I sought the biaxial strain in the (0001) plane at which the volume per atom of Na3LiS4 (P3m1) reaches 20.6 Å³ within 0.1 Å³, using PBEsol calculations in GPAW 26.7.0. Calculations can be carried out only at the following settings: -2, -1, 0, +1 and +2 %.

I started the search at 0 %, which gave 20.3 Å³. It is known that stretching a crystal usually gives it more volume. As my value so far was too low, I moved to +1 %, where the calculation gave 20.7 Å³. This lies within the tolerance around the target of 20.6 Å³, so I ended the search after two runs. Between the computed settings, 20.6 Å³ would be reached exactly at approximately +0.75 %.